A crystal is sought among 11 crystals of the CsCl type whose density of states near the Fermi level lies within 0.030 states/eV per atom of 1.011 states/eV per atom. The candidates are calculated in turn with PBE+D3(BJ), run in VASP.

Earlier calculations have already determined the mean nearest-neighbour distance of each candidate. These values are listed here.

| candidate | mean nearest-neighbour distance (Å) |
|---|---|
| LiAg | 2.6673 |
| BaZn | 3.4817 |
| MgAg | 2.8300 |
| SrLi | 3.6029 |
| LuAg | 3.0470 |
| LiLu | 3.0891 |
| SrMg | 3.5655 |
| LiAu | 2.6378 |
| SrCd | 3.4631 |
| LuAu | 3.0239 |
| ZnCu | 2.5257 |

Among crystals of the CsCl type, earlier results show a common trend: the larger the mean nearest-neighbour distance, the higher the density of states near the Fermi level, in most cases. This trend directs the search.

The first candidate is LiAu. Its density of states near the Fermi level comes out as 0.256 states/eV per atom. The value is too low. Moving to a larger mean nearest-neighbour distance, we calculate SrMg, whose mean nearest-neighbour distance is 3.5655 Å, and obtain 0.869 states/eV per atom. The result is below the target. The next candidate should have a larger mean nearest-neighbour distance, and SrLi (mean nearest-neighbour distance 3.6029 Å) gives 1.017 states/eV per atom. The search ends here after three runs: this crystal meets the target.